The strain along [100] under uniaxial stress is sought at which the transverse strain of Zr2InCo2 (P4/mbm) reaches 0.60 %, within 0.10 %. This is answered by calculations with PBEsol in VASP. Runs are possible only at -3, -1.5, +1.5 and +3 %.

The search is started at +3 %. The result is -1.04 %. +1.5 % is chosen next. The reason is that the current value is too low and a crystal that is stretched in one direction usually shrinks across it. The run at +1.5 % gives -0.53 %. From a linear estimate, the target is expected near -1.8 %. So -1.5 % is used, as the closest setting. The result is 0.55 %. This lies within the tolerance of the target. The search is finished after three runs.